Using PBE+D3(BJ) in GPAW, we vary the biaxial strain in the (0001) plane for Mo2TeSe3 (P3m1) until its volume per atom comes to 20.432 Å³, within 0.040 Å³. Keep in mind that runs can be done only at -2.25, -1.5, -0.75 and 0 %.

The first run, at 0 %, gives 20.673 Å³.

So far the result is too high, and stretching a crystal usually gives it more volume. That points to -0.75 % as the next setting. It gives 20.428 Å³. That is close enough to the target of 20.432 Å³, and the search stops.